Which pressure gives the target lattice parameter c for TaWMo2C4 (P3m1)

To find out which pressure brought the lattice parameter c of TaWMo2C4 (P3m1) to 11.4780 Å (within 0.0020 Å), I did a series of calculations in MACE 0.3.16 with MACE-MPA-0. Only the settings 0, 1.5, 3 and 4.5 GPa were available for runs, so I could not check anything in between.

The first run, at 3 GPa, gave 11.4558 Å.

Since pressure usually shortens the lattice parameters and the current value was too low, the next run went to 0 GPa. That run gave 11.4792 Å. The result was within the tolerance, which ended the search after two runs.